**Finding the strain along [0001] under uniaxial stress that gives CoPdO2 (R-3m) a target density**

The goal is a density of 8.04 g/cm³, within 0.01 g/cm³, for CoPdO2 (R-3m), and the setting we vary is the strain along [0001] under uniaxial stress. All runs use r2SCAN in the unnamed plane-wave code. Runs are only possible at the following settings: -2, -1, 0, +1 and +2 %.

The first run, at 0 %, gives 8.01 g/cm³. Our current value is too low. Physics points the way here: stretching a crystal usually lowers its density. Following that, we moved to -2 % and obtained 8.07 g/cm³. Fitting a straight line through the two most recent results gives about -1.0 %, and the nearest setting, -1 %, yields 8.04 g/cm³. The result is within the tolerance, which completes the search after three runs.